**MgZnO2 (R-3m): the strain along [11-20] under uniaxial stress that gives a chosen uniaxial stress**

The question here is the strain along [11-20] under uniaxial stress at which the uniaxial stress of MgZnO2 (R-3m) comes to -1.47 GPa, within 0.30 GPa. It is answered by calculations with rigid-ion Morse in LAMMPS 22 Jul 2025. Calculations can be done at -1, -0.5, +0.5 and +1 % and at no other setting.

At +1 %, the first run gives 2.61 GPa. It is known that more stretching needs more tensile stress. With the current value too high, the search continues at +0.5 %, which yields 1.31 GPa. A linear estimate from the last two runs puts the target at about -0.57 %. The nearest available setting, -0.5 %, gives -1.39 GPa. With this value the target of -1.47 GPa is met, and no further run is needed.